Which of 11 crystals of space group Pbcn has a band gap of 2.28 eV, within 0.10 eV? We calculate band gap for one candidate at a time, at the PBEsol level with the unnamed code. Each candidate's mean atomic mass, available beforehand, is tabulated below.

| candidate | mean atomic mass (u) |
|---|---|
| MgF2 | 20.77 |
| In2O3 | 55.53 |
| TiO2 | 26.62 |
| NbAlO4 | 30.65 |
| Sc2O3 | 27.58 |
| WO3 | 57.96 |
| ZnS2O5 | 26.19 |
| PbO2 | 79.73 |
| ZnTe2O5 | 50.07 |
| LaSbO4 | 54.11 |
| ZnF2 | 34.46 |

Within crystals of space group Pbcn, previous results link a higher mean atomic mass mostly to a smaller band gap. The next candidate is chosen with this in mind.

1. We begin with Sc2O3, obtaining 3.61 eV.
2. A higher mean atomic mass is needed, and ZnTe2O5 (50.07 u) is calculated next, returning 2.30 eV.

Since this agrees with the target of 2.28 eV, the search ends with this crystal.